**Which biaxial strain in the (001) plane puts the density of Ga7SbAs6 (I-4m2) where I want it**

Question for this entry: at which biaxial strain in the (001) plane does the density of Ga7SbAs6 (I-4m2) come to 5.154 g/cm³ (within 0.008 g/cm³)? I answer it with GFN1-xTB runs in tblite. My runs have to be done at one of -1.6, -0.8, 0, +0.8 and +1.6 %.

Starting at +1.6 %, I get 4.997 g/cm³.
Result is too low. From physics, stretching a crystal usually lowers its density. Next I ran 0 %, and it gave 5.071 g/cm³.
The linear estimate from the last two runs is about -1.79 %. I used -1.6 %, the closest setting, and got 5.152 g/cm³.
That matches 5.154 g/cm³ within tolerance. Done.